# Searching crystals of space group P3m1 that contain iodine for a target formation energy

Using Quantum ESPRESSO with rev-vdW-DF2, we calculate the formation energy of 10 crystals of space group P3m1 that contain iodine, one at a time, looking for a value of −0.93 eV/atom within 0.04 eV/atom. The table below lists the mean atomic mass of each candidate, which is already known.

```
candidate	mean atomic mass (u)
SnPb3I8	146
TiAsI	83
Ge3SnI8	113
CdPb2I6	143
Ga2PI	74
TaInPI	113
GaInSbI	108
SiAsI	77
PbIBr	138
SiSbI	92
```

For crystals of space group P3m1 that contain iodine, previous calculations suggest that as the mean atomic mass rises, the formation energy tends to fall. We choose the next candidate on that basis. First, TiAsI is calculated, giving a formation energy of −0.75 eV/atom. To bring the value down, we pick a crystal with a higher mean atomic mass: SiSbI, at 92 u. This gives 0.03 eV/atom. Contrary to the rule of thumb, SiSbI takes us further from the target. Clearly the mean atomic mass does not decide everything, but we carry on. Since the value is too high, we try SnPb3I8, whose mean atomic mass is higher at 146 u. The result is −0.92 eV/atom. The target of −0.93 eV/atom is met within the tolerance, so this is the crystal we wanted.